# Finding a crystal with a given transverse speed of sound among crystals that contain arsenic

Among 15 crystals that contain arsenic, one with a transverse speed of sound of 1.28 km/s, within 0.06 km/s, was to be found. Candidates were calculated one at a time with PET-OMat-S+D3(BJ) in UPET.

The table below gives the volume per atom for each candidate, as obtained in earlier calculations.

```
candidate          volume per atom (Å³)
Mg2AsI (R3m)                     30.545
Bi3As5Te6 (Pm)                   28.499
AlInBiAs (R3m)                   30.291
AlGaInSbAs2 (Pm)                 26.669
Al4AsP3 (P-43m)                  20.846
AlGa2In3As6 (P1)                 25.572
Al2InAsP2 (Imm2)                 22.616
AlGaIn4As3P3 (Cm)                25.083
MgZnSi2As4 (I-4)                 22.303
In2AsP (Pmn2_1)                  27.018
Al3SbAs2 (C222)                  24.780
Al4GaAs5 (Imm2)                  22.809
Cd2AsI (P3m1)                    33.240
In5AsP4 (I-4)                    26.140
GaIn4AsP4 (Cm)                   24.926
```

The candidates were chosen with the help of earlier results for crystals that contain arsenic, in which a larger volume per atom mostly goes together with a lower transverse speed of sound.

The first candidate taken was In5AsP4, and its transverse speed of sound came out as 2.46 km/s. The result exceeded the target, and Cd2AsI, whose volume per atom was 33.240 Å³, was chosen for its larger volume per atom. It gave 1.28 km/s. This agrees with the target of 1.28 km/s within the tolerance, and the search was concluded with this crystal. In total, two runs were made.